Which of the crystals of space group F-43m that contain tin has the wanted Fermi velocity

Among 9 crystals of space group F-43m that contain tin, we look for one with a Fermi velocity of 7.7 ×10⁵ m/s, within 0.2 ×10⁵ m/s. The Fermi velocity is calculated for one candidate at a time with WC in SIESTA. The following table shows the mean atomic mass of each candidate, a property available before the search begins.

```
candidate  mean atomic mass (u)
CuAgPdSn                   99.1
Ni2CuSn                    74.9
CoCuAgSn                   87.3
Ni2AuSn                   108.3
CuAgPtSn                  121.3
NiCuAgSn                   87.2
NiAg2Sn                    98.3
CuAgAuSn                  121.8
Ni2AgSn                    86.0
```

Previous results for crystals of space group F-43m that contain tin point to a pattern. Those with a higher mean atomic mass tend to have a higher Fermi velocity, and this pattern steers the search.

First in line is Ni2CuSn, with a result of 6.2 ×10⁵ m/s. The last result lies below the target, which calls for a higher mean atomic mass. The candidate Ni2AgSn, at 86.0 u, yields 5.8 ×10⁵ m/s. Against expectation, the result for Ni2AgSn is further from the target than before. The mean atomic mass is only part of the story, and the search proceeds. To bring the value up toward the target, we take NiAg2Sn, with a higher mean atomic mass of 98.3 u. Its result is 7.6 ×10⁵ m/s. This result is within the tolerance, and so this crystal is the answer to the search.